Which of 9 crystals that contain silver has an elastic constant C11 of 93.69 GPa, within 9.00 GPa? We calculate the elastic constant C11 with PBEsol in the unnamed plane-wave code, one candidate at a time. For each candidate, the formation energy is already known from earlier calculations:

| candidate | formation energy (eV/atom) |
|---|---|
| Ti3Ag (Cu3Au type) | 0.064 |
| CuAg2PS4 (I-4) | -0.241 |
| LiAl2AgTe4 (I-4) | -0.483 |
| Cu2AgSn (F-43m) | 0.113 |
| LiAg2 (CdI2 type) | -0.109 |
| LiAl2AgSe4 (I-4) | -0.819 |
| LiAl2AgS4 (I-4) | -1.035 |
| AgRhIr2 (P3m1) | 0.148 |
| Ag5Pt3 (R-3m) | -0.015 |

To choose among the candidates, the search uses what earlier results show for crystals that contain silver, namely that a higher formation energy mostly comes with a higher elastic constant C11.

We begin with Cu2AgSn and obtain 104.29 GPa. The result lies above the target. We therefore turn to Ag5Pt3, whose formation energy of -0.015 eV/atom is lower, and obtain 280.13 GPa. Against the rule of thumb, Ag5Pt3 takes us further from the target. The formation energy does not decide the outcome alone. A lower formation energy should bring the value down, so we try LiAl2AgTe4 (-0.483 eV/atom) and find 52.05 GPa. The value falls short, so the search moves to a higher formation energy. CuAg2PS4, at -0.241 eV/atom, returns 97.83 GPa. So the search ends here, with the crystal it looks for.